Finding the strain along [1-100] under uniaxial stress that gives NiS (NiAs type) the wanted minimum optical phonon frequency

At which strain along [1-100] under uniaxial stress does the minimum optical phonon frequency of NiS (NiAs type) reach 99.83 cm⁻¹, within 0.90 cm⁻¹? To answer this I ran calculations with LDA in SIESTA. The calculations can only be carried out at -1, 0, +1 and +2 %, so the answer is limited to these settings.

The first run, at +1 %, gave 97.03 cm⁻¹. The result is too low, but a single run cannot indicate the direction. A second run at +2 % gave 85.44 cm⁻¹.

The last step went the wrong way, so the next run was on the other side, at 0 %. It gave 101.45 cm⁻¹. Neither 0 % nor +1 % gives a result within the tolerance, although these two settings are neighbours and their results lie on either side of 99.83 cm⁻¹. Of the two, 0 % comes closest with 101.45 cm⁻¹. Interpolating linearly between them would put 99.83 cm⁻¹ at about +0.4 %.

For completeness, the table below gives every run, in the order in which it was carried out.

```
strain (%),min. optical phonon at Γ (cm⁻¹)
1,97.03
2,85.44
0,101.45
```